**Looking for the strain along [11-20] under uniaxial stress that gives ScAl2In3N6 (P31m) the wanted minimum direct gap**

At which strain along [11-20] under uniaxial stress does the minimum direct gap of ScAl2In3N6 (P31m) come to 1.40 eV, give or take 0.01 eV? We answer this with AM05 runs in SIESTA 5.4.2. The available settings are limited to -2.4, -1.6, -0.8 and 0 %, and the answer must be sought among these.

Run 1 at -0.8 % gives 1.36 eV. That is too low, and one run doesn't show which way to go, so we tried 0 % next. It gives 1.39 eV. That is within the tolerance, so the search stops here after two runs.